The task is to find, among 14 crystals that contain tin, a crystal whose band gap lies within 0.20 eV of 2.09 eV. Candidates are calculated one after the other with G0W0@PBEsol in VASP. Structural relaxation had been done earlier, with PBEsol. Each candidate's mean atomic mass is known beforehand and is shown in the following table.

| candidate | mean atomic mass (u) |
|---|---|
| ZrHf2SnO8 (I-42m) | 57.9 |
| CaAlSnBO6 (R3) | 29.3 |
| SnO2 (rutile) | 50.2 |
| BaSnO3 (cubic perovskite) | 60.8 |
| CaSnB2O6 (R-3) | 27.6 |
| GeSnS2 (Cmc2_1) | 63.9 |
| SnO2 (I4_1/amd) | 50.2 |
| Ba2ZrSnO6 (P4/mmm) | 58.1 |
| Si5SnC6 (P3m1) | 27.6 |
| SnC (P3m1) | 65.4 |
| Hf2GeSnO8 (P2/m) | 56.4 |
| Si2Ge3Sn (I-4m2) | 65.5 |
| Ge3SnO8 (P2) | 38.7 |
| GeSnO4 (Cmmm) | 42.6 |

Since earlier results for crystals that contain tin show that those with a higher mean atomic mass mostly have a smaller band gap, the mean atomic mass of each candidate offered a guide to where its band gap would lie.

1. Starting with GeSnS2, the calculation gives 0.84 eV.
2. The result is too low. Turning to a lower mean atomic mass, the next candidate is Hf2GeSnO8 (56.4 u), which gives 3.71 eV.
3. According to a straight line through the last two results, a mean atomic mass of about 60.6 u should meet the target. The closest of the remaining crystals is BaSnO3, with 60.8 u, which gives 2.09 eV.

This matches the target of 2.09 eV, so the search stops with this crystal.